# Selecting from crystals that contain gallium by formation energy

The task is to find, among 8 crystals that contain gallium, a crystal whose formation energy is -1.89 eV/atom, to within 0.07 eV/atom. Each candidate is calculated in turn with MACE-MPA-0+D3(BJ) in MACE. The table below lists the mean nearest-neighbour distance of each candidate, taken from earlier calculations.

| candidate | structure | mean nearest-neighbour distance (Å) |
|---|---|---|
| Zn2AlGa2InO8 | Cm | 1.9468 |
| Ga4Te2SeS | P3m1 | 2.4845 |
| Ga3In3Sb4P2 | Cm | 2.5393 |
| GaIn2AsP2 | Imm2 | 2.4493 |
| Ga2CdO4 | spinel | 2.0421 |
| YAl2Ga2InN6 | P1 | 1.9493 |
| Al3GaO6 | Pm | 1.8775 |
| Al6GaAs7 | R3m | 2.4538 |

The choice is guided by earlier results for crystals that contain gallium. In these, a larger mean nearest-neighbour distance mostly comes with a higher formation energy.

The first candidate is Al6GaAs7, with a formation energy of -0.41 eV/atom. This is too high, so a crystal with a smaller mean nearest-neighbour distance comes next: Ga2CdO4, with 2.0421 Å. It gives -1.86 eV/atom. That is close enough to -1.89 eV/atom, and the search ends with this crystal.